Runs with r2SCAN in the unnamed plane-wave code are used to find the pressure at which MgSc2GeO6 (P2_1/c) has a lattice parameter b of 5.283 Å, to within 0.004 Å. Calculations are available only at the following settings: 0, 5, 10 and 15 GPa.

A first calculation at 0 GPa gives 5.329 Å. It is known that pressure usually shortens the lattice parameters. With the current value too high, the next run therefore uses 5 GPa and returns 5.304 Å. A linear estimate based on the last two runs gives about 9.2 GPa. Taking the nearest available setting, 10 GPa, the result is 5.280 Å. The result agrees with the target of 5.283 Å within the tolerance, so the search stops here.